# AlBPN (P3m1): strain along [1-100] under uniaxial stress required for a target minimum direct gap

Aim: find the strain along [1-100] under uniaxial stress at which AlBPN (P3m1) has a minimum direct gap of 1.17 eV, within 0.01 eV. Calculations with PBEsol in Quantum ESPRESSO. The calculations can be done at -1.5, -1, -0.5 and 0 % and at no other settings.

Run 1, at 0 %, gives 1.25 eV. The starting setting was the end of the available range, and its value was too high. The search can move in one direction only. Next: −0.5 %, giving 1.23 eV.

Right direction, too short a step. Run at −1.5 %: 1.17 eV. That meets the target 1.17 eV within tolerance. Search stopped after three runs.